## Finding a suitable minimum direct gap among crystals of three elements

The task was to find which of 13 crystals of three elements had a minimum direct gap of 1.4 eV, within 0.2 eV. The minimum direct gap was calculated with r2SCAN in VASP for one candidate at a time.

The table below lists the formation energy of each candidate, taken from earlier calculations.

| candidate | formation energy (eV/atom) |
|---|---|
| Zn2CdO3 (P3m1) | -1.4473 |
| K5Br2Cl3 (C2/m) | -2.1613 |
| AlGa3Sb4 (P3m1) | -0.2205 |
| Al3Ga5C6 (Pm) | 0.1636 |
| ScBO3 (R-3c) | -3.3057 |
| SrAl2P2 (P6_3/mmc) | -0.8577 |
| Ge2SnS3 (Cm) | -0.2483 |
| CdSnP2 (I-42d) | -0.1696 |
| Rb2SiF6 (Fm-3m) | -3.4198 |
| AlSbO4 (P3_121) | -2.1085 |
| Cu2ClF (P4/mmm) | -0.7031 |
| In2TeS (Fmmm) | -0.4498 |
| KNbO3 (cubic perovskite) | -2.8196 |

Earlier results showed a trend for crystals of three elements: those with a higher formation energy mostly had a smaller minimum direct gap. This guided which candidate was tried.

1. The first calculation was for AlSbO4, and the result was 3.5 eV.
2. The value was too high. The next candidate therefore had a higher formation energy: SrAl2P2, with -0.8577 eV/atom, which gave 1.7 eV.
3. The last two results, joined by a straight line, pointed to a formation energy of about -0.6492 eV/atom. The next candidate was therefore Cu2ClF, with -0.7031 eV/atom, and it gave 1.4 eV.

This crystal was therefore the one sought, found after three runs.